Picking a crystal by its ionisation energy from films that contain arsenic

Our task is to find, among 17 films that contain arsenic, a crystal whose ionisation energy is 5.24 eV, within 0.08 eV. We use PBEsol in Quantum ESPRESSO and calculate one candidate after another. Earlier calculations give us the band gap of every candidate, listed here:

| candidate | crystal structure | film | band gap (eV) |
|---|---|---|---|
| GaIn2As3(100) | I-4m2 | 4.2 Å | 1.11 |
| CaZn2SbAs(11-20) | P3m1 | 6.4 Å | 0.60 |
| Al3In2As4P(010) | Imm2 | 8.2 Å | 0.92 |
| Ga4SbAs3(010) | Cm | 4.1 Å | 1.57 |
| SiGeAs2O(010) | Cc | 6.3 Å | 0.87 |
| MgCd2AsP(11-20) | P3m1 | 4.2 Å | 0.95 |
| AlGa3As2P2(11-20) | R3m | 9.8 Å | 0.75 |
| AlIn4Sb3As2(010) | Cm | 6.7 Å | 0.20 |
| In2SbAs(010) | Cm | 6.7 Å | 0.22 |
| In5SbAs3P(11-20) | R3m | 6.5 Å | 0.36 |
| KSnAs(10-10) | P6_3mc | 7.1 Å | 0.44 |
| InAs(10-10) | wurtzite | 3.7 Å | 1.36 |
| Ga4InAs2P3(010) | Cm | 7.9 Å | 1.05 |
| GaInAsN(11-20) | P3m1 | 3.6 Å | 1.39 |
| Al3Ga2As3P2(11-20) | R3m | 5.9 Å | 0.26 |
| Sr3As4(010) | Fdd2 | 8.9 Å | 0.65 |
| GaAs(10-10) | wurtzite | 6.9 Å | 1.04 |

Earlier results tell us something useful about films that contain arsenic: when the band gap is larger, the ionisation energy is mostly higher as well. This guides which candidate we pick.

We begin with AlIn4Sb3As2(010), and the result is 4.80 eV. To bring the value up, we go to a crystal with a larger band gap: KSnAs(10-10), at 0.44 eV. This gives 3.21 eV. The result for KSnAs(10-10) moved away from the target, against the rule of thumb. So the band gap does not decide everything here, and we carry on with the search. Since the result is too low, the next candidate should have a larger band gap. We take Ga4SbAs3(010) (1.57 eV) and get 5.37 eV. If we draw a straight line through the last two results, the target falls at a band gap of about 1.50 eV. The closest remaining candidate is GaInAsN(11-20) (1.39 eV), which gives 5.19 eV. We have found our crystal, so the search is finished.